Target: a density of 5.51 g/cm³ for NaInO2 (R-3m), give or take 0.01 g/cm³. The setting to find is the biaxial strain in the (0001) plane. Calculations are done with AM05 in VASP. The available settings are 0, +1.2, +2.4 and +3.6 %. There are no runs at any other setting.

We start at 0 %. That gives 5.61 g/cm³. Current value: too high. The physics says that stretching a crystal usually lowers its density, so the next setting is +2.4 %, and it yields 5.42 g/cm³.

A linear estimate from the last two runs gives about +1.3 %. The closest available setting is +1.2 %, and it gives 5.51 g/cm³. That is close enough to 5.51 g/cm³, within the tolerance, so the search ends after three runs.